# Crystals that contain indium screened for a target band gap

Which of 13 crystals that contain indium has a band gap of 3.86 eV, to within 0.20 eV? Candidates are calculated one after another with HSE06 in VASP. Relaxation of the crystal structures had been carried out beforehand with PBEsol.

The mean atomic mass of each candidate is already known and is listed below.

```
candidate          mean atomic mass (u)
Ga2InAs3 (C222_1)                 79.84
Al2GaInS6 (Pm)                    43.09
In2PN (P3m1)                      68.66
Y4ScInN6 (P-6m2)                  49.95
GaIn2As2P (P3m1)                  80.03
YInN2 (R-3m)                      57.94
GaInTe2 (I4/mcm)                 109.94
LiInW2O8 (P2)                     51.45
ScGaIn2O6 (P-6m2)                 44.03
AlInHgTe4 (I-4)                  121.83
Sc2GaInO6 (P-3m1)                 37.04
Na3In2CoO6 (C2/m)                 37.79
AlIn5As6 (P-4m2)                  87.55
```

Among crystals that contain indium, earlier results indicate that a higher mean atomic mass mostly goes with a smaller band gap. The choice of candidates follows this trend.

The search begins with Y4ScInN6, for which the calculated band gap is 1.80 eV.

This lies below the target. With its lower mean atomic mass of 37.04 u, Sc2GaInO6 is calculated next and gives 3.76 eV.

With this result inside the tolerance, the crystal sought has been found after two runs.